The aim is to find, among 13 crystals of space group F-43m that contain palladium, one with a formation energy of -0.194 eV/atom, within 0.020 eV/atom. Candidates are calculated one after the other with PET-MAD-S 1.6 in UPET. The following table gives the mean atomic mass of each candidate, known before the search.

```
candidate,mean atomic mass (u)
CuAgPdSn,99.14
AlCuAgPd,76.20
AlAg2Pd,87.29
TiAgPdSi,72.56
TiGaAgPd,82.97
TiInAgPd,94.24
InCuAgPd,98.16
LiMgPdSn,64.09
Mg2AlPd,45.50
CuAgPdBi,121.70
Li2AlPd,36.82
Li2GaPd,47.51
Zn2AlPd,66.04
```

Earlier results for crystals of space group F-43m that contain palladium show that those with a higher mean atomic mass mostly have a higher formation energy. This guides the choice of candidates.

The calculation for Li2AlPd comes first and yields -0.522 eV/atom. The result falls short of the target. Next comes AlCuAgPd, whose mean atomic mass is higher at 76.20 u. Result: -0.306 eV/atom. Linear estimate from the last two results: a mean atomic mass of about 96.62 u. The closest remaining candidate is InCuAgPd, at 98.16 u. Result: -0.165 eV/atom. By a linear estimate, the target corresponds to a mean atomic mass of about 93.64 u. Among the remaining crystals, TiInAgPd at 94.24 u is closest. It gives -0.181 eV/atom. This crystal is the one sought, and the search stops after four runs.